## Finding the biaxial strain in the (110) plane at which MnFe2Ni5Pd4 (P4mm) reaches a target mean nearest-neighbour distance

This section seeks the biaxial strain in the (110) plane that brings the mean nearest-neighbour distance of MnFe2Ni5Pd4 (P4mm) to 2.50 Å, within 0.01 Å. The calculations are done with PET-OMat-S in UPET 0.3.1. Only the settings -3.6, -2.4, -1.2 and 0 % were available for the runs.

First, 0 % is tried, giving 2.57 Å. It is known that stretching a crystal usually moves its atoms apart. With the present value too high, the next run therefore uses -1.2 %, which yields 2.55 Å. According to a linear estimate from the last two runs, the target lies near -4.2 %. The closest available setting, -3.6 %, gives 2.50 Å. With this value inside the tolerance, the search is complete after three runs.